## Screening of crystals that contain indium for a target band gap

Among 10 crystals that contain indium, a crystal with a band gap of 1.991 eV (tolerance 0.100 eV) was sought. Each candidate was calculated in turn with HSE06 in the unnamed plane-wave code. Before these calculations, all structures were relaxed with PBE.

Known values of the mean atomic mass for the candidates are tabulated below.

```
candidate             mean atomic mass (u)
InMo3Te3 (P6_3/m)                   112.21
AlInCu2O4 (P-3m1)                    41.61
GaInBi2 (R3m)                       150.63
InHO (Fddd)                          43.94
Zn4GaInO7 (P6_3/mmc)                 42.93
Sc4In3N7 (C2/m)                      44.45
GaIn4Bi3As2 (I-4m2)                 130.58
Y2Sc3In3N8 (Cmm2)                    48.07
AlGaIn2As4 (P3m1)                    78.25
Mg2AlIn3S8 (R-3m)                    48.32
```

Among crystals that contain indium, earlier data showed mean atomic mass and band gap mostly moving in opposite directions: a higher mean atomic mass usually meant a smaller band gap. Candidates were picked accordingly.

The search started with GaIn4Bi3As2, which gave 0.000 eV. To bring the value up, a lower mean atomic mass was needed. AlGaIn2As4, at 78.25 u, was calculated and returned 0.510 eV. With the result too low, the search moved to a lower mean atomic mass: AlInCu2O4 (41.61 u), which gave 1.961 eV. The result met the target of 1.991 eV within the tolerance, so this was the crystal being sought.